Identification of a crystal with a target surface energy among films that contain indium

Among 16 films that contain indium, the one with a surface energy of 0.58 J/m², within 0.05 J/m², was sought. The surface energy was calculated for one candidate at a time at the PBEsol level with VASP. The following table lists the candidates together with their mean nearest-neighbour distance, taken from earlier calculations.

| candidate | crystal structure | film | mean nearest-neighbour distance (Å) |
|---|---|---|---|
| AlGa3InAs5(010) | Imm2 | 8.1 Å | 2.4595 |
| AlIn2P3(10-10) | P-3m1 | 6.5 Å | 2.5312 |
| Ga2InP3(110) | Cmc2_1 | 11.6 Å | 2.3646 |
| AlIn3N4(11-20) | P3m1 | 5.1 Å | 1.9980 |
| InSb(10-10) | wurtzite | 12.0 Å | 2.7982 |
| In2Pt(110) | antifluorite | 4.5 Å | 2.7252 |
| GaInCu2O4(11-20) | P-3m1 | 6.3 Å | 1.8659 |
| InAs(110) | zinc blende | 6.5 Å | 2.6314 |
| AlInO3(11-20) | R3m | 4.9 Å | 1.8692 |
| In5Sn(010) | C2/m | 3.4 Å | 3.0081 |
| Mg5In(10-10) | P-62m | 19.2 Å | 3.1098 |
| GaInAsP(010) | Pm | 10.2 Å | 2.4167 |
| MgInBr3(001) | Pnma | 15.1 Å | 2.7277 |
| Ga3In2As3P2(010) | Imm2 | 8.1 Å | 2.4386 |
| Ga3In2As4P(100) | I-4m2 | 4.1 Å | 2.4302 |
| In5BiSb4(11-20) | R3m | 4.6 Å | 2.7979 |

Candidates were selected with the help of earlier results for films that contain indium, which show that a larger mean nearest-neighbour distance mostly coincides with a lower surface energy. Initially, In5BiSb4(11-20) was calculated, and its surface energy was found to be 0.35 J/m². A crystal with a smaller mean nearest-neighbour distance was required, since the result was too low. For AlIn2P3(10-10), with 2.5312 Å, the calculation yielded 0.64 J/m². A straight line through the last two results put the target at a mean nearest-neighbour distance of about 2.5864 Å. Of the candidates left, InAs(110) came nearest, at 2.6314 Å, and gave 0.58 J/m². This crystal matches the target of 0.58 J/m² within the tolerance and was accordingly taken as the result of the search.